Task: among 10 crystals of space group I4/mmm, find one with a maximum zone-centre phonon frequency without LO shift of 317.3 cm⁻¹, within 5.0 cm⁻¹. Each candidate is calculated separately with PET-OMat-S in UPET. The following table gives the mean atomic mass, which is known in advance for all candidates:

| candidate | mean atomic mass (u) |
|---|---|
| Sr2CuI2Cl4 | 70 |
| CuSn4 | 108 |
| Co3Cu2Pt2 | 99 |
| Co4Pd | 68 |
| Ba2CuI2Cl4 | 82 |
| VSi3 | 34 |
| Pt4BC | 134 |
| Ta8Cr | 167 |
| Ca2ZnAs2 | 59 |
| Ca2CuI2Cl4 | 60 |

Earlier results for crystals of space group I4/mmm show that those with a higher mean atomic mass mostly have a lower maximum zone-centre phonon frequency without LO shift, and this guides the choice.

The first candidate is Pt4BC, with a maximum zone-centre phonon frequency without LO shift of 271.8 cm⁻¹. Too low. A lower mean atomic mass is needed, so CuSn4 (108 u) is next, giving 117.2 cm⁻¹. The result for CuSn4 moved away from the target, against the rule of thumb, so mean atomic mass is not all that counts. The search goes on. Since the result is too low, we pick a crystal with a lower mean atomic mass, namely VSi3 (34 u), and get 316.0 cm⁻¹. The search among the candidates therefore ends with this crystal, whose result lies within the tolerance.